Screening crystals of four elements by effective electron mass

We search 8 crystals of four elements for an effective electron mass of 0.271 mₑ, with a tolerance of 0.006 mₑ, calculating one candidate at a time with PBE in VASP 6.6.1. Earlier calculations give the band gap of each candidate, as listed in the table below.

```json
[
  {"candidate": "La2AlBiO6", "structure": "P-6m2", "band gap (eV)": 2.4},
  {"candidate": "CsRbICl", "structure": "P4mm", "band gap (eV)": 4.1},
  {"candidate": "RbTiCuN2", "structure": "P-4m2", "band gap (eV)": 0.7},
  {"candidate": "AlB4Sb2As3", "structure": "Imm2", "band gap (eV)": 0.5},
  {"candidate": "Li2GaInO4", "structure": "P-6m2", "band gap (eV)": 2.0},
  {"candidate": "LaSc2AlN4", "structure": "P2/m", "band gap (eV)": 0.4},
  {"candidate": "SiSn2PbO8", "structure": "C2", "band gap (eV)": 0.4},
  {"candidate": "ZnIn2SiO6", "structure": "R-3", "band gap (eV)": 1.6}
]
```

Among crystals of four elements, a larger band gap has mostly gone with a larger effective electron mass in earlier results. This helps us decide which candidate to try.

Our first candidate, La2AlBiO6, gives 0.588 mₑ. The value lies above the target, and the next choice is therefore LaSc2AlN4, with a smaller band gap of 0.4 eV. Its result is 0.274 mₑ. That matches the target of 0.271 mₑ within the tolerance, and the search is complete after two runs.